This section searches 11 crystals of space group Cmmm for a volume per atom of 28.95 Å³, with a tolerance of 0.70 Å³. The volume per atom is calculated for each candidate in turn, with PBE in the unnamed code. Below, each candidate is listed with its mean atomic mass, which is known beforehand.

```
candidate  mean atomic mass (u)
MgSi3N                    24.51
AlGaC4N4                  20.08
AlC                       19.50
In                       114.82
MoH6                      14.57
Sn3P4                     68.58
Zr2Al3N                   46.23
NbAl3Pb                   76.21
Hf3AlN4                   77.31
ZnBe4Te                   38.17
Sc3H2                     27.38
```

Earlier results for crystals of space group Cmmm show that those with a higher mean atomic mass mostly have a larger volume per atom. This guides the choice of the next candidate.

1. First, ZnBe4Te is calculated. Its volume per atom is 16.86 Å³.
2. That is too low, so a crystal with a higher mean atomic mass comes next: Hf3AlN4, whose mean atomic mass is 77.31 u. It gives 11.06 Å³.
3. The result for Hf3AlN4 does not follow the rule of thumb and lies further from the target. Other factors besides the mean atomic mass play a part, and the search goes on. Since the value is too low, the search turns to a higher mean atomic mass, choosing In (114.82 u). It gives 28.48 Å³.

Since the value is within the tolerance, this crystal is the answer, and no further crystals need to be checked.